This search sought the strain along [1-100] under uniaxial stress giving SiO2 (P6_3/mmc) a band gap of 5.404 eV, within 0.004 eV. All runs used PBEsol with the unnamed plane-wave code. Runs were possible only at -3, -2, -1 and 0 %.

The first run, at 0 %, gave 5.484 eV. An initial value above the target, obtained at the limit of the range, left settings on only one side to try. Next was -2 %: 5.444 eV.

The last step went the right way but not far enough, so the next run was at -3 %. It gave 5.403 eV. The tolerance was met at this point, and the search for 5.404 eV was complete. Interpolating between runs, exactly 5.404 eV would have been reached at about -2.98 %.